We searched for the share of Sr replaced by Pb that brings the mean nearest-neighbour distance of SrSe (rock salt) to 3.1025 Å within 0.0020 Å, using PBEsol in VASP. No setting other than 0, 25, 50, 75 and 100 % can be run.

The first run, at 50 %, gives 3.0787 Å. This falls short of the target, but a single run cannot show the direction. At 25 %, the second run yields 3.0923 Å. From a straight line through the last two runs, the estimate is 6 %. The run at 0 %, nearest to it, gives 3.1022 Å. The result is within tolerance, which ends the search after three runs.